At which share of In replaced by Pb does the lattice parameter b of In5SbAs4 (Cm) reach 4.416 Å, within 0.002 Å? This question is answered by calculations with PBEsol in VASP. The setup permits calculations at 0, 6.67, 10 and 20 %, and no other values can be chosen.

At 0 %, the calculation yields 4.371 Å. An extreme setting was tried first. Its result falls short of the target, which leaves settings on one side only. Next: 10 %, with 4.411 Å.

The value moved toward the target without reaching it. Continuing in the same direction, 20 % gives 4.416 Å. Since this is within the tolerance, the search is complete.